# On the choice of pressure that gives ZnPt (P4/mmm) a desired lattice parameter c

The question here is at which pressure the lattice parameter c of ZnPt (P4/mmm) reaches 3.4910 Å, within 0.0040 Å, and calculations with PBE in VASP are used to answer it. Runs are possible at no settings other than 0, 3, 6, 9 and 12 GPa, so the question can be answered only to within the spacing of this set.

Starting at 12 GPa, one obtains 3.4479 Å.

It is known that pressure usually shortens the lattice parameters. With the current value too low, this fixes the side on which the search must continue, and the run with 6 GPa returned 3.4885 Å. The value is within the tolerance, so the search stops at this point.